At what share of Si replaced by Ge does the Young's modulus of Zr4Pd3PtSi4 (Pm) reach 199.6 GPa, within 1.0 GPa? Calculations with PET-OMat-S in UPET answer this. Runs are possible only at 25, 50, 75 and 100 %.

Start at 75 %. This gives 192.6 GPa.

The value is too low, and one point gives no direction. A second run at 100 % gives 185.4 GPa.

By a linear estimate, the target lies at about 51 %. The closest available setting is 50 %, and it gives 199.0 GPa.

Close enough to the target of 199.6 GPa. The search ends after three runs.